Search among films with (110) faces for a given ionisation energy

Among 12 films with (110) faces, one with an ionisation energy of 5.521 eV, within 0.100 eV, is sought. The ionisation energy is obtained with r2SCAN+rVV10 in the unnamed plane-wave code, one candidate per run.

For each candidate, the band gap from earlier calculations is given below.

| candidate | crystal structure | film | band gap (eV) |
|---|---|---|---|
| GaP(110) | zinc blende | 11.7 Å | 1.366 |
| HfNiGe(110) | half-Heusler | 8.2 Å | 0.166 |
| Pb7SeS6(110) | C2/m | 8.3 Å | 1.356 |
| CaF2(110) | fluorite | 3.8 Å | 6.819 |
| AlN(110) | zinc blende | 9.3 Å | 3.101 |
| MgSiO3(110) | Cmcm | 5.2 Å | 4.311 |
| Mn2As2O7(110) | C2/m | 15.7 Å | 1.295 |
| Cu4SeO(110) | P-43m | 13.2 Å | 0.527 |
| LuVO4(110) | I4_1/amd | 5.0 Å | 3.430 |
| Cs3AlF6(110) | Fm-3m | 9.8 Å | 5.711 |
| PbSe(110) | rock salt | 8.8 Å | 1.344 |
| SiGeO4(110) | I4_1md | 6.5 Å | 3.808 |

For films with (110) faces, earlier results link a larger band gap with a higher ionisation energy in most cases. Candidates are picked on that basis.

1. Starting with PbSe(110), the result is 4.770 eV.
2. The value falls short of the target, so the search moves to a larger band gap. AlN(110), at 3.101 eV, gives 5.860 eV.
3. Since the value is above the target, a crystal with a smaller band gap is chosen next. This is GaP(110) (1.366 eV), which gives 5.567 eV.

The result matches the target of 5.521 eV within the tolerance, so this crystal is the one sought.